The search described below seeks the pressure at which Ba2SrO3 (Cmcm) has a mean nearest-neighbour distance of 2.576 Å, within 0.003 Å, with every run done with r2SCAN+D3(BJ)+SOC in the unnamed code. Runs are available at 0, 1.5, 3, 4.5 and 6 GPa and at no other settings, which means the setting in question can only be one of these.

A first calculation at 0 GPa yields 2.619 Å. It is known that pressure usually brings the atoms closer together. With the current value too high, this pointed the search toward 3 GPa, and the run there gave 2.591 Å. From a straight line through the last two runs, the target should be reached at about 4.6 GPa. The next run is therefore made at 4.5 GPa, the nearest setting available, and gives 2.577 Å. This lies within the tolerance, so the search ends here after three runs.